# Computational search for a given gap between filled and empty levels in sulfur-doped crystals that contain oxygen

The gap between filled and empty levels of 11 sulfur-doped crystals that contain oxygen is computed candidate by candidate at the r2SCAN level in VASP until a value of 2.9 eV within 0.1 eV is obtained. Below, the candidates are given with the change in volume per atom known from earlier calculations.

```
candidate  crystal structure                     defect  change in volume (%)
Li3PO4                Pmn2_1  S-doped, cell of 32 atoms                 5.771
CsClO3                   R3m  S-doped, cell of 35 atoms                 0.171
Si3Bi2O9              P6_3/m  S-doped, cell of 28 atoms                 5.865
CsO                     Immm  S-doped, cell of 32 atoms                 3.776
NiO                     R-3m  S-doped, cell of 28 atoms                 3.805
Li3NbO4                I-43m  S-doped, cell of 32 atoms                 5.783
Zr2HfTiO8              I-42m  S-doped, cell of 24 atoms                 8.362
Ca6PtO8                Fm-3m  S-doped, cell of 60 atoms                 2.516
Ba3SnO                 Pm-3m  S-doped, cell of 40 atoms                 3.632
CuBiSeO               P4/nmm  S-doped, cell of 32 atoms                -0.864
CaWO4                 I4_1/a  S-doped, cell of 24 atoms                 5.816
```

Among sulfur-doped crystals that contain oxygen, a larger gap between filled and empty levels has mostly been found together with a larger change in volume per atom in earlier work. The selection is guided accordingly.

A value of 0.0 eV is obtained for S-doped Ba3SnO, the first candidate.

As the result is too low, S-doped Zr2HfTiO8 is calculated next, its change in volume per atom of 8.362 % being larger. It yields 2.8 eV.

The target of 2.9 eV is thus met by this crystal, and no further candidates were examined.